This entry searches 15 crystals that contain barium for one with a longitudinal speed of sound of 3.5 km/s, within 0.1 km/s. Candidates are calculated one by one with MACE-MPA-0+D3(BJ) in MACE.

For every candidate, the mean atomic mass is already known. It is listed below.

```
candidate                  mean atomic mass (u)
Ba2BiSbO6 (Fm-3m)                            70
BaZrO3 (cubic perovskite)                    55
BaTiSO2 (P4/mmm)                             50
Ba3SrO8 (Immm)                               52
BaTaSbO6 (F-43m)                             60
Ba2YbSbO6 (Fm-3m)                            67
BaSrHfTiO6 (Pmmm)                            55
Ba2ZrPbO6 (P4/mmm)                           67
Ba2Ca2BiAsS (I4mm)                           96
BaLaGaO4 (I4mm)                              59
BaSn2PbO6 (Pmm2)                             68
BaTi2SnO6 (P4/mmm)                           45
Ba3Lu2O6 (I4/mmm)                            78
BaSrHf2O6 (Cmcm)                             68
BaCSIN (P2_1/m)                              64
```

For crystals that contain barium, earlier results indicate that the longitudinal speed of sound is mostly lower where the mean atomic mass is higher. The search uses this to decide which candidate to try. The search starts with BaTi2SnO6. The result is 7.1 km/s. This is too high. The next candidate is Ba3Lu2O6, whose mean atomic mass is higher, at 78 u. It gives 4.4 km/s. Above the target. A higher mean atomic mass is needed, so Ba2Ca2BiAsS comes next, with 96 u. Its result is 3.5 km/s. This is the crystal searched for. The search ends.